Which of 11 crystals of space group I-4 has a longitudinal speed of sound of 6.925 km/s, within 0.090 km/s? We calculate the longitudinal speed of sound one candidate at a time with PBEsol in GPAW. We start from the volume per atom of each candidate, known from earlier calculations:

| candidate | volume per atom (Å³) |
|---|---|
| CaAl2Se4 | 25.282 |
| BAsO4 | 11.548 |
| Ga4InAs5 | 23.945 |
| YTaSiGeO8 | 10.273 |
| LiBePS4 | 18.841 |
| Mg2SiSnAs4 | 25.409 |
| Ga4Si2SeS | 22.512 |
| ZnBeGaCuS4 | 17.542 |
| Be2SiSnAs4 | 20.386 |
| AlInCu2Te4 | 28.123 |
| MgZn4S5 | 19.856 |

Among crystals of space group I-4, a larger volume per atom has mostly gone with a lower longitudinal speed of sound in earlier results, and this guides which candidate we try.

Candidate one: Be2SiSnAs4. Result: 5.415 km/s.

That's too low, so next is a crystal with a smaller volume per atom: BAsO4, at 11.548 Å³. It gives 5.484 km/s.

Because the result is too low, YTaSiGeO8 is calculated next. Its volume per atom of 10.273 Å³ is smaller, and it yields 6.909 km/s.

This crystal meets the target, and the search ends after three runs.